The target is a density of 6.20 g/cm³ ± 0.01 g/cm³ for BaTiO3 (P4mm). The required strain along [110] under uniaxial stress is found from LDA runs in Quantum ESPRESSO. The accessible settings are restricted to -2.4, -1.2, 0, +1.2 and +2.4 %.

At +1.2 %, the result is 6.24 g/cm³. The result so far is too high. Given that stretching a crystal usually lowers its density, +2.4 % is run next and yields 6.21 g/cm³. This is within tolerance, and the search ends.